It is asked which of 14 crystals that contain lanthanum has a bulk modulus of 64.2 GPa, within 5.0 GPa. The bulk modulus is calculated with PET-OMat-S in UPET 0.3.1 for one candidate at a time.

For each candidate, the mean nearest-neighbour distance has already been calculated. The values are given below.

```
candidate    structure  mean nearest-neighbour distance (Å)
LaB6             Pm-3m                                1.859
La2TiRuO6          R-3                                2.074
LaAlGa           P-6m2                                2.809
LaClO           P4/nmm                                2.660
LaIr3SiGe     P6_3/mmc                                2.629
LaCoCuSi2        I-4m2                                2.536
LaPrAl2Si2        Imm2                                2.717
LaNdH6            R-3m                                2.356
La2CuAg         P4/mmm                                3.207
La4Bi3Sb         Pm-3m                                3.317
La6In2CN         Fm-3m                                2.808
LaLuO3           P-6m2                                2.298
LaSmSb2Te2        P4mm                                3.186
La4AlFe3O12      Im-3m                                2.097
```

In earlier results for crystals that contain lanthanum, the bulk modulus mostly falls as the mean nearest-neighbour distance rises, a larger mean nearest-neighbour distance going with a lower bulk modulus. This trend guides the selection.

The search begins with La4Bi3Sb, and its bulk modulus is found to be 47.0 GPa. To raise the result, a crystal with a smaller mean nearest-neighbour distance is required, and LaSmSb2Te2, with 3.186 Å, is selected. It gives 53.6 GPa. If the last two results are joined by a straight line, the target corresponds to a mean nearest-neighbour distance of about 2.976 Å. Among the remaining crystals, LaAlGa, at 2.809 Å, lies nearest. It yields 63.1 GPa. The target of 64.2 GPa is met within the tolerance, and the search among the crystals ends here.